Adjusting biaxial strain in the (110) plane to reach a set in-plane stress for AlRu (CsCl type)

Task: find the biaxial strain in the (110) plane at which the in-plane stress of AlRu (CsCl type) reaches -7.18 GPa, within 0.60 GPa. Calculations use PBEsol in the unnamed code. The available settings are limited to -1.5, -0.75, +0.75 and +1.5 %, and no runs are possible in between.

A first run at -0.75 % gives a value of -3.33 GPa.

Status: the value is too high. It is known that more stretching needs more tensile stress. Setting -1.5 % lies on the side this indicates, and its result is -6.89 GPa. This meets the target: at -1.5 % the value is -6.89 GPa, after two runs.